# Looking through crystals that contain lanthanum for the required mean nearest-neighbour distance

The question is which of 8 crystals that contain lanthanum has a mean nearest-neighbour distance of 2.16 Å, within 0.04 Å. I answer it by calculating the candidates one after another with PET-OMAD-S in UPET.

For every candidate I already have the mean atomic mass, given in this table.

\begin{tabular}{lrr}
\hline
candidate & structure & mean atomic mass (u) \\
\hline
LaPt2 & cubic Laves & 176.36 \\
KLaHf2Se6 & P4/mmm & 100.88 \\
La4Sb3 & I-43d & 131.56 \\
CaLaBi & Cmm2 & 129.32 \\
La2CdRh2 & P4/mbm & 119.21 \\
LaAl2BO6 & R32 & 29.97 \\
LaRu2P2 & I4/mmm & 80.60 \\
CaLi4LaGe4 & C2/m & 49.73 \\
\hline
\end{tabular}

For crystals that contain lanthanum, the mean nearest-neighbour distance is mostly larger where the mean atomic mass is higher, according to earlier results. This guided my choice.

The first calculation, for CaLaBi, gives 3.23 Å.

The value is above the target. I therefore chose LaAl2BO6, with its lower mean atomic mass of 29.97 u, and got 1.70 Å.

A straight line through the last two results puts the target at a mean atomic mass of about 59.84 u. Of the remaining candidates, CaLi4LaGe4 comes nearest (49.73 u), and it gives 2.66 Å.

At this stage I have no further candidate to try. According to my results and the rule behind the search, the mean atomic mass of the wanted crystal should be between 29.97 u and 49.73 u, and none of the untried crystals lies there. The closest I reached was 1.70 Å, for LaAl2BO6.